Target volume per atom of Al2GaInSb3As (Pm): scan over strain along [010] under uniaxial stress

The task was to find the strain along [010] under uniaxial stress at which the volume per atom of Al2GaInSb3As (Pm) reached 28.38 Å³, within 0.03 Å³. This was answered with calculations using PBEsol in VASP. Runs were limited to -2, -1, 0, +1 and +2 %, and the answer was sought among these settings only.

We started at -1 %, which gave 28.48 Å³. So far the value had been too high. It is established that stretching a crystal usually gives it more volume, so -2 % was chosen for the next run, and it gave 28.37 Å³. At -2 %, the value of 28.37 Å³ met the target of 28.38 Å³. In total, two runs were needed. An interpolation between the runs gave about -1.91 % as the setting for exactly 28.38 Å³.